Searching crystals that contain lanthanum for a chosen formation energy

Using VASP with r2SCAN, the formation energy is calculated for one candidate at a time, to find which of 16 crystals that contain lanthanum has a value of -1.6270 eV/atom, within 0.1000 eV/atom.

The mean atomic mass of each candidate is already known and is listed in the table below.

```json
[
  {"candidate": "LaTaO4 (P2_1/c)", "mean atomic mass (u)": 64.0},
  {"candidate": "LaTe (CsCl type)", "mean atomic mass (u)": 133.3},
  {"candidate": "La2TeSO2 (C2/m)", "mean atomic mass (u)": 78.2},
  {"candidate": "La3Pt3As4 (I-43d)", "mean atomic mass (u)": 130.2},
  {"candidate": "LaTiNO2 (I2_12_12_1)", "mean atomic mass (u)": 46.6},
  {"candidate": "LaSc3Se6 (Imm2)", "mean atomic mass (u)": 74.8},
  {"candidate": "LaAgTeO (P3m1)", "mean atomic mass (u)": 97.6},
  {"candidate": "Ba2LaRuO6 (C2/m)", "mean atomic mass (u)": 61.1},
  {"candidate": "LaLu3Y2O9 (Cm)", "mean atomic mass (u)": 65.7},
  {"candidate": "La2Zn6Ge2Sn (Amm2)", "mean atomic mass (u)": 84.9},
  {"candidate": "La3Al4BiO12 (Im-3m)", "mean atomic mass (u)": 46.3},
  {"candidate": "LaLu4Sc3S12 (Pm)", "mean atomic mass (u)": 67.9},
  {"candidate": "La5Pb3 (P6_3/mcm)", "mean atomic mass (u)": 164.5},
  {"candidate": "La2CeIr9 (R3m)", "mean atomic mass (u)": 179.0},
  {"candidate": "La2AlFeO6 (C2/m)", "mean atomic mass (u)": 45.7},
  {"candidate": "LaAlSi2 (P-3m1)", "mean atomic mass (u)": 55.5}
]
```

Previous results for crystals that contain lanthanum indicate that the formation energy is mostly higher where the mean atomic mass is higher. This relation guided the search.

The search starts with La3Al4BiO12, which gives -3.3277 eV/atom. The value is too low. The next choice is therefore La3Pt3As4, which has a higher mean atomic mass of 130.2 u, and its result is -1.1787 eV/atom. The last two results give a straight line. The target lies at a mean atomic mass of about 112.7 u. Of the candidates left, LaAgTeO is closest (97.6 u). It gives -1.6900 eV/atom. This matches the target of -1.6270 eV/atom within the tolerance, so the search among the crystals ends here.